Status of the search among crystals of space group Pm-3m for a wanted density

I have 12 crystals of space group Pm-3m to choose from, and I want one with a density of 7.39 g/cm³ within 0.30 g/cm³. I compute the density for one candidate at a time, with revPBE in VASP.

The candidates are listed below with their known values of mean atomic mass.

```
candidate	mean atomic mass (u)
Hf	178.5
Cd	112.4
Zr	91.2
In	114.8
V	50.9
Pb	207.2
Zn	65.4
Ta	180.9
Pt	195.1
Ru	101.1
Ca3AsP	45.2
Se	79.0
```

Earlier results for crystals of space group Pm-3m show that those with a higher mean atomic mass mostly have a higher density, and I used this to guide my choice.

First I calculated Se, and the density is 5.64 g/cm³. The value is too low. So the next pick is Ru, whose mean atomic mass is higher, at 101.1 u. It gives 10.46 g/cm³. A straight line through the last two results puts the target at a mean atomic mass of about 87.0 u. Of the remaining candidates, Zr comes nearest (91.2 u), and it gives 5.99 g/cm³. After three runs, I have not found the crystal I was looking for. From the results so far and the rule behind the search, it should have a mean atomic mass between 91.2 u and 101.1 u, but none of the candidates I have not yet tried falls in that range. The closest result was that of Zr, at 5.99 g/cm³.